Matching a target volume per atom within a set of crystals of space group Cmcm

A search is made among 10 crystals of space group Cmcm for a volume per atom of 18.0 Å³, within 0.7 Å³. One candidate at a time is calculated, with optB88-vdW in SIESTA 5.4.2.

The candidates, with their known mean atomic mass:

```
candidate  mean atomic mass (u)
SrZnSO                       50
Ti3N2O3                      27
Hf3N2O3                      76
CaBi2                       153
K2CuAs                       54
Na2AuAs                      79
Zr3N2O3                      44
NaLiCrO4                     21
PbSe                        143
MgZnHF3                      25
```

Previous results for crystals of space group Cmcm indicate that a higher mean atomic mass mostly comes with a larger volume per atom. Candidates were chosen with this in mind.

The search starts with Na2AuAs, for which a volume per atom of 22.8 Å³ is obtained. Above target, so the next candidate has a lower mean atomic mass: SrZnSO at 50 u, giving 18.0 Å³. This crystal matches the target, so the search is stopped. Total: two runs.